Goal: find the biaxial strain in the (0001) plane that brings the volume per atom of BiSe (P-3m1) to 29.372 Å³ within 0.020 Å³, using PBE+D3(BJ) calculations in GPAW. I can run the calculation at 0, +0.5, +1 and +1.5 % and at no other setting.

Starting point: +1 %, with a result of 29.255 Å³. It is known that stretching a crystal usually gives it more volume. The value I have is too low, so I stepped to +1.5 % on the appropriate side and obtained 29.371 Å³. The result is within tolerance of the target, so no further runs are needed. Total: two runs.